Using the unnamed code with PBEsol, the minimum optical phonon frequency is calculated for candidates from 12 crystals of space group I4mm, one at a time, until one reaches 60.1 cm⁻¹ within 6.0 cm⁻¹. The candidates and their bulk modulus, as obtained in earlier calculations, are tabulated below.

```
candidate,bulk modulus (GPa)
NbVMo,214.52
BaZn3Ga,52.87
AlNiAg,142.60
Al3NiRu,170.10
HfTi2N2O,259.88
Na2InAgO2,40.21
TiWGe,197.70
Ga4Bi3Sb,45.36
MoSiGe,198.49
HfNbVN3,294.50
HfWSi,188.74
BaSrCa2Sb2O,44.76
```

For crystals of space group I4mm, previous results indicate that the minimum optical phonon frequency is mostly higher where the bulk modulus is higher, and the search makes use of this.

Na2InAgO2 is taken first, and its minimum optical phonon frequency is 36.7 cm⁻¹. Since the result is below the target, BaZn3Ga is chosen next for its higher bulk modulus of 52.87 GPa. Its result is 59.3 cm⁻¹. This is the crystal that was sought, and the search ends here.